We searched 10 crystals of three elements for a band gap of 0.75 eV (tolerance 0.10 eV), calculating one candidate after another with PBE in Quantum ESPRESSO 7.5.

For all candidates the mean atomic mass is already available:

| candidate | structure | mean atomic mass (u) |
|---|---|---|
| Pb2B2O5 | P-1 | 57.34 |
| NbW2Mo3 | Amm2 | 124.74 |
| Co6PbSb | P4/mmm | 85.32 |
| K2GeBr6 | P4/mnc | 70.03 |
| HfTa3Si4 | Pmm2 | 104.21 |
| GaAlP2 | Pmc2_1 | 39.66 |
| CaPbSe2 | P4/mmm | 101.31 |
| Zr4Co7Ge6 | Im-3m | 71.37 |
| NiAuSn2 | P-3m1 | 123.27 |
| KTaO3 | R-3 | 53.61 |

The choice is guided by earlier results for crystals of three elements: in these, a higher mean atomic mass usually comes with a smaller band gap.

The search starts with Pb2B2O5, giving 2.69 eV.

The result is above the target, so we moved to CaPbSe2, whose mean atomic mass is higher at 101.31 u. It gives 0.76 eV.

This meets the target of 0.75 eV, so it is the crystal in question.